We want the biaxial strain in the (001) plane that brings the minimum direct gap of SnO2 (rutile) to 0.428 eV. A deviation of up to 0.010 eV is accepted. The runs use LDA (VWN), in FLEUR. The structures were relaxed beforehand with PBE. Calculations can be run at -1, 0, +1 and +2 %, and at no other setting.

To begin, we take 0 %. This yields 0.495 eV. That is too high. One run cannot show which way to go, so we try a second setting, at +2 %. It gives 0.361 eV.

Fit a straight line to the last two points. It meets the target at about +1.0 %. So the next run is at +1 %, the nearest setting, and gives 0.423 eV. The target is met at +1 %, with 0.423 eV. In total we needed three runs.